Target: a longitudinal speed of sound of 6.30 km/s ± 0.10 km/s. Candidates: 11 crystals of four elements. Method: LDA, SIESTA, one candidate per run. The mean nearest-neighbour distance of each candidate is known from earlier calculations and is listed below.

```
candidate   structure  mean nearest-neighbour distance (Å)
AlCd2AgS4       I-42m                                2.349
Zn5Hg2TeS6        R3m                                2.370
LiCuBrCl           Pm                                2.318
Cs2NbSbO6       Fm-3m                                2.194
Al2Cu2TeS3         C2                                2.298
ZnGa4CdO8       F-43m                                1.988
Ba2ZrSnO6      P4/mmm                                2.228
Y2GaInN4         P2/m                                2.282
Li6BrClO2      P4/mmm                                2.076
ZnCdSn2O4      P4/mmm                                2.364
Na2SbPN4          I-4                                1.884
```

Earlier work on crystals of four elements shows that a larger mean nearest-neighbour distance is mostly found together with a lower longitudinal speed of sound, and this is used to direct the search.

1. The search starts with LiCuBrCl, which gives 3.60 km/s.
2. Below target. Next: Na2SbPN4, smaller mean nearest-neighbour distance (1.884 Å). Result: 6.24 km/s.

The crystal sought has thus been found, and the search is complete.